Mg3Zn4CdO8 (Pm): density against biaxial strain in the (001) plane

Aim: find the biaxial strain in the (001) plane at which Mg3Zn4CdO8 (Pm) has a density of 4.78 g/cm³, within 0.01 g/cm³. Method: r2SCAN, run in VASP. The choice is restricted to -1.2, 0, +1.2 and +2.4 %.

Starting at 0 %, the value comes out at 4.84 g/cm³. +1.2 % is tried next because the value so far is too high and stretching a crystal usually lowers its density. The result is 4.79 g/cm³. That meets the target of 4.78 g/cm³ within the tolerance, so no further runs are needed.